### Selection from films with (0001) faces by ionisation energy

This search targets an ionisation energy of 6.38 eV, within 0.10 eV, among 12 films with (0001) faces. Each candidate is calculated separately with PBE in Quantum ESPRESSO.

For each candidate, the band gap is known from earlier calculations and is listed below.

```
candidate        crystal structure                     film  band gap (eV)
SrCdPbP2(0001)                   –  15 Å, Pb at the surface           0.36
ScIn3O6(0001)                    –  10 Å, Sc at the surface           1.94
YIn3O6(0001)                     –   10 Å, Y at the surface           1.80
AlN(0001)                 P6_3/mmc                   12.6 Å           3.23
MgTiO3(0001)                     –   9 Å, Ti at the surface           2.24
K2O(0001)                      P-3                   18.1 Å           0.58
Al5Ga2N7(0001)                   –  15 Å, Ga at the surface           2.21
TiZnO3(0001)                   R-3                    9.4 Å           3.20
Rh2S3(0001)                   R-3c                    7.9 Å           0.21
AlGaO3(0001)                   R-3                   17.9 Å           3.61
Mg2TiGeO6(0001)                  –   9 Å, Ge at the surface           3.45
SiGe(0001)                    R-3m         19.4 Å, H-capped           0.80
```

Guided by earlier results for films with (0001) faces, in which the ionisation energy is mostly higher where the band gap is larger, the search proceeds accordingly.

For MgTiO3(0001), the first candidate, the ionisation energy comes out as 4.27 eV.

Since the value lies below the target, we choose AlGaO3(0001), a crystal with a larger band gap (3.61 eV). It returns 6.52 eV.

Drawing a straight line through the last two results suggests a band gap near 3.52 eV. The nearest remaining candidate is Mg2TiGeO6(0001) (3.45 eV), giving 7.20 eV.

Contrary to the expected trend, Mg2TiGeO6(0001) moves the result away from the target. The band gap is clearly not the whole story. To lower the result, the search moves to a smaller band gap with TiZnO3(0001) (3.20 eV), which gives 6.41 eV.

The search concludes with this crystal, which matches the target.